The question is which biaxial strain in the (001) plane brings the density of YIn4N5 (I4/m) to 7.90 g/cm³ within 0.01 g/cm³. I calculate this with r2SCAN in VASP 6.6.1. The available settings are -1.5, -0.75, 0, +0.75 and +1.5 %, and I have no runs between them.

At +0.75 %, the first result is 7.78 g/cm³. Because stretching a crystal usually lowers its density and the current value is too low, the next setting to try is −0.75 %. It gives 7.91 g/cm³. It meets the target of 7.90 g/cm³ within the tolerance, so I made no further runs.